The task is to find the biaxial strain in the (001) plane at which the density of states near the Fermi level of AlGaCo2Ag2O6 (Pmm2) reaches 0.426 states/eV per atom, within 0.005 states/eV per atom. PBE calculations in VASP 6.6.1 provide the answer. We can run calculations only at -1.2, 0, +1.2 and +2.4 %.

We start at 0 % and obtain 0.357 states/eV per atom. Too low. Since one point does not fix the direction, a second run at +2.4 % follows and yields 0.448 states/eV per atom. The target lies between the results at 0 % and +2.4 %, so the next run uses +1.2 %, between them. It gives 0.426 states/eV per atom. That meets the target of 0.426 states/eV per atom within the tolerance, and the search stops.